## Selecting from crystals of two elements by refractive index

Which of 12 crystals of two elements has a refractive index within 0.03 of 1.80? Candidates are calculated one by one with r2SCAN in the unnamed code. The minimum direct gap of each candidate is known from earlier calculations and is listed below.

| candidate | minimum direct gap (eV) |
|---|---|
| MgH2 (Pbcn) | 4.43 |
| HfO2 (P2_1/c) | 4.67 |
| CaS (rock salt) | 3.63 |
| Lu2O3 (C2/m) | 4.38 |
| SiC (wurtzite) | 4.48 |
| GeO2 (P3_121) | 4.27 |
| BaF2 (fluorite) | 7.52 |
| HgF2 (fluorite) | 1.50 |
| BeO (wurtzite) | 8.55 |
| CdS (R3m) | 1.58 |
| KCl (rock salt) | 5.83 |
| SnO2 (Pbcn) | 2.08 |

The candidates are crystals of two elements. For such crystals of two elements, earlier results link a larger minimum direct gap with a lower refractive index in most cases. The choice relies on this link.

The first candidate is CdS, with a refractive index of 2.33. Above target. Next is KCl, chosen for its larger minimum direct gap (5.83 eV), with the result 1.50. Joining the two most recent results by a straight line indicates a minimum direct gap of about 4.29 eV. Among those left, GeO2 (4.27 eV) lies nearest and gives 1.72. On a linear estimate, the target corresponds to a minimum direct gap of about 3.70 eV. Among the candidates not yet tried, CaS is closest with 3.63 eV. Its result is 2.14. The search ends without a match. Judging from the results so far and the rule guiding the search, the wanted crystal should have a minimum direct gap between 3.63 eV and 4.27 eV, but none of the remaining candidates falls in that range. The closest result was that of GeO2, at 1.72.